Calculations with PBE in VASP 6.6.1 were used to determine at which thickness of a film with (11-20) faces the minimum direct gap of BeSe (wurtzite) comes to 3.86 eV, within 0.04 eV. Runs are available at 3.7, 7.3, 11 and 14.6 Å and at no other settings, which means the setting in question can only be one of these.

The initial run is made at 11 Å and gives 3.12 eV. The result falls short of the target, and a second point is needed to tell which way to move. At 14.6 Å, the value is 3.10 eV.

That step led in the wrong direction, and a run on the opposite side, at 7.3 Å, yields 3.22 eV. The result moved toward the target without reaching it, so the search goes on to 3.7 Å, where the value is 3.83 eV. That is close enough to 3.86 eV to fall within the tolerance, and no further runs were needed.